The question is at what strain along [0001] under uniaxial stress the mean nearest-neighbour distance of ScInN2 (R-3m) equals 2.2576 Å, give or take 0.0008 Å. Each run is a PBEsol calculation in VASP 6.6.1. Calculations can be done at -4.5, -3, -1.5 and 0 % and at no other setting.

Run one is at 0 % and yields 2.2637 Å.

The value so far is too high. Since stretching a crystal usually moves its atoms apart, the next setting to try is -3 %. It gives 2.2530 Å.

The last two runs, joined by a straight line, point to about -1.7 %. So the next run is at -1.5 %, the nearest setting available, and it gives 2.2581 Å.

That is within the tolerance, so the search stops here.